Goal: a density of 5.12 g/cm³, within 0.30 g/cm³. Candidates: 16 crystals that contain lithium. Method: PBE in VASP, one candidate per run.

Known values of the mean atomic mass for all candidates:

```
candidate            mean atomic mass (u)
NaLiMn2S4 (Pm)                       33.5
LiScS2 (P3m1)                        29.0
LiNbZnO4 (P4_322)                    32.7
Cs2LiCl3 (Cmcm)                      63.2
LiSiPb (P6_3/mmc)                    80.7
BaLiAs (P-6m2)                       73.1
Na3LiTa2Nb2O12 (Cm)                  40.8
Li3Cd3Ag6Sn4 (Cm)                    92.5
Li3Mg2 (C2/m)                        13.9
Li2ScVRh4 (R-3m)                     65.2
LiW (Pmma)                           95.4
Li3Mg5 (P3m1)                        17.8
LiNbN2 (R-3m)                        32.0
LiCuIBr (R3m)                        69.3
Li2MnMo3O8 (P6_3mc)                  34.6
CaLiInF6 (P-31c)                     30.6
```

Among crystals that contain lithium, earlier results link mean atomic mass and density. A higher mean atomic mass mostly means a higher density. We pick candidates on that basis.

1. First candidate: Li3Cd3Ag6Sn4. Result: 7.70 g/cm³.
2. This is too high, so we need a lower mean atomic mass. Li2ScVRh4 has 65.2 u. Its result is 7.80 g/cm³.
3. Li2ScVRh4 went the wrong way, against the rule of thumb. The mean atomic mass alone does not decide the result. We continue. The next candidate, Li2MnMo3O8, has a lower mean atomic mass, namely 34.6 u, since the last result was too high. Its value is 5.29 g/cm³.

This crystal matches the target. The search ends.